The aim here is to find the biaxial strain in the (0001) plane that gives Ba3CaRu2O9 (P-3m1) a mean nearest-neighbour distance of 2.1275 Å, within 0.0010 Å. All runs use LDA, in SIESTA 5.4.2. The available runs are limited to -2, -1, 0, +1 and +2 %.

The search starts at 0 %. This gives 2.1226 Å. The next run uses +1 % and gives 2.1270 Å. This choice follows from the last result, which was too low, and from the fact that stretching a crystal usually moves its atoms apart. The result is close enough to the target. The search took two runs.